The biaxial strain in the (0001) plane is sought at which Ta3WMo3 (R3m) has a volume per atom of 16.54 Å³, within 0.02 Å³, using calculations with PET-OMat-S in UPET. Runs could be performed at -2.25, -1.5, -0.75 and 0 % and at no other settings.

A first calculation at -0.75 % gives 16.65 Å³. The result is too high, and because stretching a crystal usually gives it more volume, the search moves to -1.5 %, where the value is 16.54 Å³. This is close enough to the target, and two runs suffice.